# Finding the strain along [100] under uniaxial stress that gives SiO2 (P4_12_12) a target effective electron mass

Find the strain along [100] under uniaxial stress for which the effective electron mass of SiO2 (P4_12_12) is 0.701 mₑ, to within 0.010 mₑ. The effective electron mass comes from PBE calculations in GPAW. Before these calculations, the structures had been relaxed with PBEsol. The available settings are -1.2, 0, +1.2 and +2.4 %. There are no runs at any other setting.

First run, at +2.4 %: 0.827 mₑ.

We started at one end of the settings and landed too high. So the search continues on the only side left, with 0 %, giving 0.725 mₑ.

The last step helped but fell short, so -1.2 % next. It gives 0.674 mₑ.

So the target of 0.701 mₑ is bracketed by the neighbours -1.2 % and 0 %, yet both fall outside the tolerance. That ends the search with no setting found. 0 % is closest, giving 0.725 mₑ. On a straight line between the two, the target would sit at about -0.6 %.